Which of 10 crystals of space group Pmm2 that contain phosphorus has a lattice parameter a of 3.9042 Å, within 0.0200 Å? To find out, we calculate the lattice parameter a with PBE+D4 in CP2K 2026.2, one candidate at a time. Each candidate's mean atomic mass is known in advance, as the table shows:

```
candidate     mean atomic mass (u)
Al2GaInAsP3                   50.8
AlB3P4                        22.9
Al2Ga2AsP3                    45.2
Ga6Sb3AsP2                    76.7
Al2In2SbAs2P                  73.3
Al6Sb3AsP2                    55.3
In4SbAsP2                     89.7
In6Sb3AsP2                    99.3
Al4SbAs2P                     51.3
Al2In2AsP3                    56.4
```

Previous results give us a rule of thumb for crystals of space group Pmm2 that contain phosphorus. When their mean atomic mass is higher, their lattice parameter a is mostly larger too, and this guides the choice.

1. Our first calculation, for Al4SbAs2P, gives 4.0569 Å.
2. That is too high, so the next pick has a lower mean atomic mass: Al2Ga2AsP3, at 45.2 u. It gives 3.8944 Å.

This is the crystal we were looking for.